Target: an effective hole mass of 0.24 mₑ, within 0.02 mₑ, among 10 crystals that contain magnesium. Candidates are calculated sequentially with TASK in GPAW. Before these calculations, all structures had been relaxed with PBEsol.

The candidates and their minimum direct gap, as found in earlier calculations, are as follows.

| candidate | structure | minimum direct gap (eV) |
|---|---|---|
| MgZn2S3 | P3m1 | 4.09 |
| MgSiSbN | P3m1 | 1.39 |
| MgZn2Se3 | P3m1 | 3.18 |
| MgS | rock salt | 6.54 |
| KLiMgTe2 | I-4m2 | 4.11 |
| Mg2Cd2TeSe3 | P3m1 | 2.53 |
| MgZn2Te3 | P3m1 | 2.78 |
| MgZnSn2O6 | R3 | 3.72 |
| Mg2HgTe2Se | I-4m2 | 2.01 |
| MgZnSe2 | R3m | 3.30 |

Among crystals that contain magnesium, a larger minimum direct gap has mostly gone with a larger effective hole mass in earlier results. The search uses this to decide which candidate to try.

The first candidate is Mg2Cd2TeSe3, with a calculated effective hole mass of 0.58 mₑ. As the value exceeds the target, a crystal with a smaller minimum direct gap is chosen next. This is MgSiSbN, at 1.39 eV, and the result is 0.23 mₑ. As this falls within the tolerance, the search ends with this crystal after two runs.